One candidate at a time, PBE calculations in VASP 6.6.1 give the density of 14 crystals that contain tellurium, with the aim of reaching 7.990 g/cm³ within 0.200 g/cm³.

The table below gives the known mean atomic mass of each candidate.

```
candidate          mean atomic mass (u)
PtGeSb2TeSe4 (Cm)                106.08
InSbTe2Se (Imm2)                 114.15
MgSnTeS (P4/mmm)                  75.67
Bi4TeSO4 (P4/mmm)                105.96
Pb2TeSe (P2/m)                   155.24
La2BeP2Te (P-6m2)                 79.40
Ti2TeS2 (I4_1md)                  57.49
Cd8Te3Se2S3 (Pm)                  96.01
CsScTeSe (Pmm2)                   96.11
NbBiTe5 (Pm)                     134.27
Cd2Hg2Te3Se (Cm)                 135.97
ZnCdTe2 (P3m1)                   108.25
Bi8Te3Se3 (C2/m)                 163.68
Hg5TeSe2S2 (R3m)                 135.26
```

Among crystals that contain tellurium, a higher mean atomic mass has mostly gone with a higher density in earlier results, and the search uses this as a guide.

1. Starting with Hg5TeSe2S2, the calculation gives 7.382 g/cm³.
2. The result is too low. Turning to a higher mean atomic mass, the next candidate is Pb2TeSe (155.24 u), which gives 7.885 g/cm³.

With this, the search has found the crystal it was looking for after two runs.